The task is to identify which of 11 crystals of space group I4/mcm has a transverse speed of sound of 2.36 km/s within 0.09 km/s. Candidates are calculated one after another with PBEsol, using the unnamed code. The candidates are listed below together with their mean nearest-neighbour distance, taken from earlier calculations.

| candidate | mean nearest-neighbour distance (Å) |
|---|---|
| Mn2P | 2.263 |
| Ti5AlSb2 | 2.689 |
| Ta2Pt | 2.674 |
| SrTaNO2 | 2.135 |
| CoPb2 | 2.814 |
| InAu2 | 2.782 |
| FeBi2 | 2.889 |
| In2Co | 2.649 |
| Th2Pd | 3.025 |
| RbInS2 | 2.715 |
| Ta2Co | 2.544 |

For crystals of space group I4/mcm, a larger mean nearest-neighbour distance has been found in earlier results to go mostly with a lower transverse speed of sound, and the selection was guided accordingly. Starting with Th2Pd, a value of 1.39 km/s is obtained. Since the value is too low, the search moves to a smaller mean nearest-neighbour distance. For RbInS2, with 2.715 Å, 1.86 km/s is obtained. This result is too low, so a crystal with a smaller mean nearest-neighbour distance is taken next: Ta2Co, with a mean nearest-neighbour distance of 2.544 Å. It gives 2.34 km/s. As this value lies within the tolerance of the target, the search among the crystals was concluded with this candidate.